**Screening crystals of space group P6_3/mmc for a target volume per atom**

Using MACE with MACE-MPA-0, I determine which of 10 crystals of space group P6_3/mmc has a volume per atom of 11.841 Å³, to within 0.600 Å³, by calculating one candidate after another.

I use the known mean atomic mass of each candidate, given in this table:

| candidate | mean atomic mass (u) |
|---|---|
| Ba3Ta2SnO9 | 69 |
| In2CuSn3 | 108 |
| LiAlO2 | 16 |
| Mn3Ir | 89 |
| Be2Fe | 25 |
| InNi3 | 73 |
| Nb2Hg | 129 |
| FeNiGe | 62 |
| GdTlHg | 187 |
| TiMo3N4 | 49 |

Guide for the search: among crystals of space group P6_3/mmc, earlier results show that a higher mean atomic mass mostly comes with a larger volume per atom.

I start with GdTlHg. Its volume per atom comes out as 26.226 Å³. Since the result exceeds the target, I choose InNi3, with a lower mean atomic mass of 73 u. It yields 13.043 Å³. Linear estimate from the last two results: the target at a mean atomic mass near 63 u. The closest remaining candidate is FeNiGe, with 62 u, and it yields 12.244 Å³. The result is close enough to 11.841 Å³, so this crystal is my answer.